For K2Zn2CO (P-6m2), the mean nearest-neighbour distance should reach 2.4375 Å, give or take 0.0020 Å. The setting varied is the biaxial strain in the (0001) plane, and each run uses PBE in VASP. Runs are available only at the following settings: -1, 0, +1 and +2 %.

A first run at 0 % yields 2.4206 Å. The value so far is too low. Since stretching a crystal usually moves its atoms apart, the next setting to try is +2 %, and it gives 2.4538 Å.

Drawing a straight line through the last two results puts the target near +1.0 %. The closest setting on offer is +1 %, and it gives 2.4373 Å. That is within the tolerance of the target, so the search ends after three runs in total.